The question is which of 12 crystals that contain scandium has a density of states near the Fermi level of 0.648 states/eV per atom, within 0.050 states/eV per atom. We calculate the density of states near the Fermi level one candidate at a time with PBE in CP2K. For each candidate, the volume per atom from earlier calculations is listed below.

```json
[
  {"candidate": "ScTaAl2", "structure": "Pmn2_1", "volume per atom (Å³)": 18.7},
  {"candidate": "LaScSn", "structure": "I4/mmm", "volume per atom (Å³)": 30.0},
  {"candidate": "ScAlBi2", "structure": "R-3m", "volume per atom (Å³)": 27.6},
  {"candidate": "ScTaC2", "structure": "R-3m", "volume per atom (Å³)": 11.7},
  {"candidate": "Ba6MgSc", "structure": "P-6m2", "volume per atom (Å³)": 49.7},
  {"candidate": "Sc2AlAs3", "structure": "P-6m2", "volume per atom (Å³)": 20.5},
  {"candidate": "ScZn2Ru", "structure": "Heusler", "volume per atom (Å³)": 15.6},
  {"candidate": "ScBi", "structure": "rock salt", "volume per atom (Å³)": 27.7},
  {"candidate": "ScAl", "structure": "CsCl type", "volume per atom (Å³)": 19.3},
  {"candidate": "ScNbSi4", "structure": "I4/mmm", "volume per atom (Å³)": 17.6},
  {"candidate": "YSc2N3", "structure": "P-3m1", "volume per atom (Å³)": 12.6},
  {"candidate": "Sc2Zr3Al3", "structure": "Amm2", "volume per atom (Å³)": 20.8}
]
```

Among crystals that contain scandium, those with a larger volume per atom mostly have a higher density of states near the Fermi level as well, judging by earlier results. That shapes which candidate we try.

Starting with YSc2N3, we get a density of states near the Fermi level of 0.020 states/eV per atom. That is too low, so we move to a crystal with a larger volume per atom: Sc2Zr3Al3, at 20.8 Å³. It gives 0.871 states/eV per atom. Linear estimate from the last two results: a volume per atom of about 18.7 Å³. Among the candidates left, ScTaAl2 is closest (18.7 Å³) and gives 0.642 states/eV per atom. That matches the target of 0.648 states/eV per atom, and the search ends with this crystal.